### Matching a given maximum zone-centre phonon frequency without LO shift among crystals of space group Imm2

This section searches 9 crystals of space group Imm2 for one whose maximum zone-centre phonon frequency without LO shift is 277 cm⁻¹, within 20 cm⁻¹. Each candidate is calculated separately with MACE-MPA-0 in MACE 0.3.16.

Values of bulk modulus from earlier calculations are available for all candidates and are given below.

```
candidate  bulk modulus (GPa)
AlGa2Sb3                   51
Cr3MoN2                   200
Zn2CdTe3                   42
VW3Si4Ge4                 190
TiTaN2                    329
NbNiPt                    218
Ti2NbCN2                  275
Ga2In3P5                   73
HfNb2VSi8                 159
```

In selecting candidates, use was made of the observation that crystals of space group Imm2 with a higher bulk modulus mostly have a higher maximum zone-centre phonon frequency without LO shift, according to earlier results. Starting with HfNb2VSi8, the calculated value is 420 cm⁻¹. The result lies above the target, so Ga2In3P5, whose bulk modulus is lower at 73 GPa, is calculated next. It yields 340 cm⁻¹. Since the result is too high, Zn2CdTe3 is chosen next for its lower bulk modulus of 42 GPa. Its calculated value is 164 cm⁻¹. A linear estimate from the last two results places the target near a bulk modulus of 62 GPa. The closest remaining candidate is AlGa2Sb3 (51 GPa), which gives 282 cm⁻¹. Its value lies within the tolerance, and it is thus the crystal sought.